Using PBEsol in VASP 6.6.1, we calculate the lattice parameter c of SiP2O7 (P2_1/c) at several settings of the share of P replaced by As, looking for the one that gives 6.4912 Å within 0.0100 Å. Runs are available at 0, 25, 50, 75 and 100 % and at no other settings.

A first calculation at 0 % yields 6.3066 Å.
The value from the first run, made at the end of the range, is too low. The remaining settings all lie on one side, so 50 % comes next. It yields 6.4591 Å.
We are closer but not there yet. A run further on, at 75 %, gives 6.4918 Å.
That result is close enough to 6.4912 Å, and we can stop.
If we interpolate between our runs, the setting that gives exactly 6.4912 Å is about 74.5 %.